The question to be answered is which of 11 films with (100) faces that contain oxygen has an ionisation energy of 9.76 eV, within 0.20 eV. The ionisation energy is calculated for one candidate at a time with HSE06@PBE in GPAW 26.7.0. Before the values were computed, the structures were relaxed with PBEsol.

For each candidate, the band gap has been calculated previously. These values are collected in the table.

```
candidate       crystal structure                     film  band gap (eV)
SiO2(100)                    P2_1                    4.4 Å            7.4
Li2CdSiO4(100)               C2/m                    4.8 Å            3.6
NbGaO4(100)                 I-4m2                    5.7 Å            3.9
Ta2O5(100)                   Pmmn                    3.8 Å            4.8
LaBiSe2O(100)              P4/nmm                    8.2 Å            1.5
ZnCdO2(100)                Pmn2_1                   10.2 Å            2.2
Li2GeO3(100)               Cmc2_1                    4.8 Å            5.5
MgGe3SnO8(100)                  –  10 Å, Sn at the surface            4.6
HfGeO4(100)                  Cmmm                   13.0 Å            2.8
GaPO4(100)                    I-4                    4.9 Å            4.9
CsRbO2(100)                  Imm2                    4.2 Å            2.4
```

Earlier results for films with (100) faces that contain oxygen show that those with a larger band gap mostly have a higher ionisation energy. This is used to guide the choice of the next candidate.

The first candidate chosen is HfGeO4(100). Its ionisation energy is calculated as 9.23 eV. This is too low, so a crystal with a larger band gap is taken next: Li2CdSiO4(100), whose band gap is 3.6 eV. It gives 4.47 eV. For Li2CdSiO4(100), the value departs from the target instead of approaching it, which shows that the band gap is not the only factor. The search goes on. Since the result falls short of the target, the next candidate should have a larger band gap. SiO2(100) is chosen (7.4 eV), and 9.72 eV is obtained. This result is within the tolerance of the target, so the search among the crystals is complete.